Calculations with LDA in GPAW are run on one candidate at a time to find which of 13 crystals that contain molybdenum has a Fermi velocity of 5.020 ×10⁵ m/s, within 0.100 ×10⁵ m/s. Earlier calculations give the mean nearest-neighbour distance of each candidate, and these values are listed in the following table.

| candidate | mean nearest-neighbour distance (Å) |
|---|---|
| RuMoGe (P-6m2) | 2.533 |
| VMoC2 (P-3m1) | 2.110 |
| RuMo (CsCl type) | 2.644 |
| TiTaMo2 (Pmmm) | 2.672 |
| NiMo3 (Cu3Au type) | 2.685 |
| TaMo (CsCl type) | 2.746 |
| CoMoSi (half-Heusler) | 2.362 |
| HfMoN2 (P-6m2) | 2.172 |
| TiMoN2 (P-3m1) | 2.114 |
| Ti2CuMo (Heusler) | 2.636 |
| NiMo2 (P-3m1) | 2.605 |
| HfMoC (R3m) | 2.135 |
| TiMoSi2 (Pmmm) | 2.532 |

Among crystals that contain molybdenum, earlier results indicate that a larger mean nearest-neighbour distance mostly goes with a higher Fermi velocity, so the search was steered by the mean nearest-neighbour distance of each candidate.

Calculating RuMoGe first yields a Fermi velocity of 5.350 ×10⁵ m/s. To bring the value down, the search turns to TiMoSi2, which has a smaller mean nearest-neighbour distance of 2.532 Å. Its result is 5.020 ×10⁵ m/s. That result matches the target of 5.020 ×10⁵ m/s, so this crystal is the one that was sought.